# Screening antimony-doped crystals for a target substitution energy

Out of 9 antimony-doped crystals, the goal is one with a substitution energy of 2.881 eV, within 0.200 eV. Candidates are calculated one after another with PET-OMat-S in UPET. Here are the distances to the site's neighbours of the candidates, taken from calculations done before:

```
candidate   crystal structure                                                                defect  mean distance to neighbours (Å)
Cu2ZnSnSe4              I-42m                                            Sb-doped, cell of 32 atoms                            2.622
MgSnO3                    R-3                                            Sb-doped, cell of 40 atoms                            2.293
TaS2                        –                                     Sb-doped, sheet, cell of 36 atoms                            2.553
SiGe              zinc blende                                            Sb-doped, cell of 32 atoms                            2.603
Si3Ge3N8                 P31c                                            Sb-doped, cell of 28 atoms                            1.989
InCo3SnS2                R-3m                                            Sb-doped, cell of 28 atoms                            2.653
Zr5Ge3               P6_3/mcm                                            Sb-doped, cell of 32 atoms                            3.027
MgAl2O4                spinel                                            Sb-doped, cell of 28 atoms                            2.182
ThNi2Ge2               I4/mmm  Sb-doped, +0.75% biaxial strain in the (001) plane, cell of 25 atoms                            2.605
```

Earlier results for antimony-doped crystals show that those with a larger distance to the site's neighbours mostly have a lower substitution energy. That is a useful guide when choosing the next candidate.

The first candidate is Sb-doped SiGe, and its substitution energy comes out at 0.736 eV. Too low. A smaller distance to the site's neighbours should help, so Sb-doped MgSnO3 is next, with a distance to the site's neighbours of 2.293 Å, and it gives 5.065 eV. Drawing a straight line through the last two points, the target sits near a distance to the site's neighbours of 2.449 Å. The closest remaining crystal is Sb-doped TaS2, at 2.553 Å, which gives 2.972 eV. So this crystal is the one, found after three runs.